**Selection by minimum direct gap within a set of crystals that contain sodium**

Which of the 15 crystals that contain sodium has a minimum direct gap of 0.88 eV, within 0.20 eV? To answer this, candidates were calculated one after another with PBE in GPAW 26.7.0. All calculations were carried out on structures relaxed beforehand with PBEsol.

The mean atomic mass, which is already known for every candidate, is listed below.

| candidate | structure | mean atomic mass (u) |
|---|---|---|
| CsNaPb2I6 | P4/mmm | 133.17 |
| NaSi | C2/c | 25.54 |
| NaClO4 | Cmcm | 20.41 |
| NaBr | rock salt | 51.45 |
| NaPt2S3 | R-3m | 84.89 |
| NaRhO2 | R-3m | 39.47 |
| Cs2NaInCl6 | Fm-3m | 61.63 |
| NaBiS2 | Fdd2 | 74.02 |
| NaNbO3 | Cmcm | 32.78 |
| NaPF6 | Fm-3m | 20.99 |
| NaLiSb2F12 | R-3m | 31.34 |
| Na4AgCl5 | Immm | 37.71 |
| K3NaS2O8 | P-3m1 | 23.74 |
| NaMgF3 | Pnma | 20.86 |
| Na2AlCoO4 | C2/m | 24.49 |

The selection relied on a trend seen in earlier results for crystals that contain sodium, in which a higher mean atomic mass usually accompanies a smaller minimum direct gap.

We began with NaClO4, for which the minimum direct gap was calculated to be 6.01 eV. To lower the value, a candidate with a higher mean atomic mass was selected. NaPt2S3, with 84.89 u, gave 1.06 eV. This crystal thus satisfies the target of 0.88 eV and concludes the search.